This workflow searches 15 crystals of four elements for an elastic constant C13 of 79.2 GPa, accepting results within 5.0 GPa. Each candidate is calculated in turn with MACE-MPA-0+D3(BJ) in MACE 0.3.16.

Values of formation energy from earlier calculations are available for all candidates:

```
candidate    structure  formation energy (eV/atom)
ScAlIn2O6        P-6m2                     -2.6005
CsZr2BiO6       P4/mmm                     -2.6472
NbAlSi2O8        I-4m2                     -2.8289
Mg2In2Te2S3      P-3m1                     -0.8485
LaTaGe2O8        I-4m2                     -2.5157
LuScAl2O6           R3                     -3.5253
YScInN3           P3m1                     -1.2491
SiPbAsP            R3m                      0.1035
ZnAl2SnO6        P-3m1                     -2.3265
Mg2GeSnO6           R3                     -2.3204
Li2MgTa2O7      I4/mmm                     -2.7283
Mg2ZnTe2S         P3m1                     -0.7247
ZrCdAu6S6           R3                     -0.2579
BiSbI3Cl3           P3                     -0.9371
LiAlCd2Te4       I-42m                     -0.5076
```

The choice of candidate is guided by earlier results for crystals of four elements: in these, the formation energy and elastic constant C13 mostly move in opposite directions, so a higher formation energy points to a lower elastic constant C13.

First, NbAlSi2O8 is calculated, giving 166.3 GPa. The result lies above the target. We therefore move to a higher formation energy and try Mg2In2Te2S3 (-0.8485 eV/atom), which gives 13.2 GPa. The last result is short of the target, so the search moves to ZnAl2SnO6, which has a lower formation energy (-2.3265 eV/atom). It returns 77.3 GPa. This is the crystal the search was looking for, so it ends here.